**Identification of a crystal of prescribed mean nearest-neighbour distance among crystals that contain calcium**

To find which of 10 crystals that contain calcium has a mean nearest-neighbour distance of 2.388 Å within 0.050 Å, calculations with revPBE in GPAW were carried out candidate by candidate.

For all candidates, the mean atomic mass is known in advance, as listed below.

| candidate | mean atomic mass (u) |
|---|---|
| CaHfAl2O6 (P4/mmm) | 36.9 |
| CaZrO3 (cubic perovskite) | 35.9 |
| CaGa2P2 (P6_3/mmc) | 48.3 |
| SrCaCd2 (Heusler) | 88.1 |
| CaPt5 (P6/mmm) | 169.2 |
| CaCd (CsCl type) | 76.2 |
| CaSnO3 (cubic perovskite) | 41.4 |
| CaBe2CS (P3m1) | 20.4 |
| SrCaSn2O6 (Fm-3m) | 46.1 |
| CaCd2As2 (P-3m1) | 82.9 |

The selection was guided by earlier results for crystals that contain calcium, in which a higher mean atomic mass is mostly accompanied by a larger mean nearest-neighbour distance.

1. The calculation for CaHfAl2O6, taken first, gave 1.997 Å.
2. Too low a result led to the choice of a crystal with a higher mean atomic mass, namely CaCd (76.2 u), which yielded 3.377 Å.
3. According to a linear estimate, a mean atomic mass of about 48.0 u is required. The nearest candidate left is CaGa2P2, at 48.3 u, which gave 2.575 Å.
4. A straight line through the last two results places the target at a mean atomic mass of about 41.8 u. Of the remaining candidates, CaSnO3 comes nearest (41.4 u), and it gave 2.210 Å.
5. A crystal with a higher mean atomic mass was needed after this low value, and SrCaSn2O6, at 46.1 u, was calculated, giving 2.223 Å.

The search was concluded without a match. On the basis of the results obtained and the rule by which the search was guided, the sought crystal would be expected to have a mean atomic mass between 46.1 u and 48.3 u, but none of the remaining untried candidates falls in that range. The closest value found was that of SrCaSn2O6, at 2.223 Å.